The task is to find the biaxial strain in the (001) plane at which Si2Ge3Sn (Cc) has a minimum direct gap of 0.931 eV. A deviation of 0.030 eV is allowed. Each run is a calculation with r2SCAN, done in GPAW. Calculations are available only at -1.5, -0.75, 0, +0.75 and +1.5 %.

The first setting is 0 %. The value there is 0.796 eV. Too low. With one point we cannot tell which way to move. So we try -1.5 %. The result is 1.072 eV.

By a linear estimate, the target is reached at about -0.73 %. We take -0.75 %, the nearest setting. The run gives 0.946 eV. This is within the tolerance, so the search ends.

Here are the runs from this exercise, listed in the order they were made.

\begin{tabular}{lr}
\hline
strain (\%) & minimum direct gap (eV) \\
\hline
0 & 0.796 \\
-1.5 & 1.072 \\
-0.75 & 0.946 \\
\hline
\end{tabular}